A target minimum optical phonon frequency among crystals of space group Cm

Which of 14 crystals of space group Cm has a minimum optical phonon frequency of 54.30 cm⁻¹, within 2.00 cm⁻¹? To find out, we calculate the minimum optical phonon frequency with SevenNet-l3i5+D3(BJ) in SevenNet for one candidate after another. Earlier calculations give the mean nearest-neighbour distance for every candidate, as shown in the following table.

| candidate | mean nearest-neighbour distance (Å) |
|---|---|
| Cd7HgSe2S6 | 2.556 |
| Sc2AlGaS6 | 2.376 |
| Sc2AlGaO6 | 1.937 |
| SnSiO3 | 1.798 |
| Mg7HgSe2S6 | 2.457 |
| GeSnBi4Te8 | 3.032 |
| In2SiGeO7 | 1.767 |
| Y2SiGeO7 | 1.789 |
| Bi2Sb2Te3Se3 | 2.898 |
| AlIn4As4P | 2.546 |
| Al2GaIn3Sb6 | 2.702 |
| SiGe2P3 | 2.312 |
| Sc2AlGaSe6 | 2.527 |
| Sn2Se3S | 2.659 |

The choice is guided by what earlier results show for crystals of space group Cm: where the mean nearest-neighbour distance is larger, the minimum optical phonon frequency is mostly lower.

The search begins with Mg7HgSe2S6, and the result is 26.64 cm⁻¹. Since the value falls short of the target, Sc2AlGaO6 was taken next because of its smaller mean nearest-neighbour distance of 1.937 Å. The result is 67.72 cm⁻¹. Since the result exceeds the target, the next choice is SiGe2P3, whose mean nearest-neighbour distance of 2.312 Å is larger. It yields 52.97 cm⁻¹. That matches the target of 54.30 cm⁻¹, so this crystal is the one sought.